The question for KLaTi2O6 (I-42m) is at which biaxial strain in the (001) plane its mean nearest-neighbour distance reaches 2.107 Å, within 0.001 Å. We answer it with PBE calculations in VASP. We can run the calculations at -0.8, 0, +0.8 and +1.6 % and at no other settings.

Our first run is at 0 %. It comes out at 2.104 Å.

So far the result is too low. We know that stretching a crystal usually moves its atoms apart, so that points to +0.8 % as the next setting. It gives 2.107 Å. That result is within the tolerance, which wraps up the search after two runs.